### Selecting among films with (110) faces by surface energy

The question is which of 15 films with (110) faces has a surface energy of 0.760 J/m², within 0.100 J/m². The surface energy is calculated with PET-OMat-S+D3(BJ) in UPET 0.3.1, for one candidate at a time.

For each candidate, the mean nearest-neighbour distance is already known from earlier calculations. The following table gives these values.

```json
[
  {"candidate": "AgGaS2(110)", "crystal structure": "I-42d", "film": "10.2 Å", "mean nearest-neighbour distance (Å)": 2.31},
  {"candidate": "HgSe(110)", "crystal structure": "zinc blende", "film": "11.1 Å", "mean nearest-neighbour distance (Å)": 2.64},
  {"candidate": "LuN(110)", "crystal structure": "rock salt", "film": "10.1 Å", "mean nearest-neighbour distance (Å)": 2.22},
  {"candidate": "Sc2Si2O7(110)", "crystal structure": "C2/m", "film": "15.2 Å", "mean nearest-neighbour distance (Å)": 1.72},
  {"candidate": "InCuSe2(110)", "crystal structure": "I-42d", "film": "8.3 Å", "mean nearest-neighbour distance (Å)": 2.42},
  {"candidate": "ZnTe(110)", "crystal structure": "zinc blende", "film": "6.6 Å", "mean nearest-neighbour distance (Å)": 2.61},
  {"candidate": "In2AsP(110)", "crystal structure": "I-42d", "film": "4.3 Å", "mean nearest-neighbour distance (Å)": 2.55},
  {"candidate": "BAs(110)", "crystal structure": "zinc blende", "film": "20.4 Å", "mean nearest-neighbour distance (Å)": 2.05},
  {"candidate": "CaB6(110)", "crystal structure": "Pm-3m", "film": "14.7 Å", "mean nearest-neighbour distance (Å)": 1.84},
  {"candidate": "ZnS(110)", "crystal structure": "zinc blende", "film": "9.5 Å", "mean nearest-neighbour distance (Å)": 2.29},
  {"candidate": "Rb2ICl(110)", "crystal structure": "P4/mmm", "film": "5.8 Å", "mean nearest-neighbour distance (Å)": 3.41},
  {"candidate": "RbBr(110)", "crystal structure": "CsCl type", "film": "17.3 Å", "mean nearest-neighbour distance (Å)": 3.55},
  {"candidate": "Sc4InN5(110)", "crystal structure": "I4/mmm", "film": "6.8 Å", "mean nearest-neighbour distance (Å)": 2.20},
  {"candidate": "GaN(110)", "crystal structure": "zinc blende", "film": "8.0 Å", "mean nearest-neighbour distance (Å)": 1.91},
  {"candidate": "GaSb(110)", "crystal structure": "zinc blende", "film": "13.2 Å", "mean nearest-neighbour distance (Å)": 2.65}
]
```

Earlier results for films with (110) faces show that those with a larger mean nearest-neighbour distance mostly have a lower surface energy. This guides the choice.

LuN(110) is the first candidate. Its surface energy is 2.891 J/m². Since this is too high, Rb2ICl(110) is chosen next. Its mean nearest-neighbour distance, 3.41 Å, is larger. It gives 0.219 J/m². The value is too low. So the search moves to a smaller mean nearest-neighbour distance. The next candidate is HgSe(110) (2.64 Å), which gives 0.311 J/m². This lies below the target. A crystal with a smaller mean nearest-neighbour distance is tried next: InCuSe2(110), at 2.42 Å. The result is 0.562 J/m². A straight line through the last two results puts the target at a mean nearest-neighbour distance of about 2.25 Å. Of the candidates left, ZnS(110) comes nearest, at 2.29 Å. It gives 0.692 J/m². This crystal is the one sought. The search took five runs.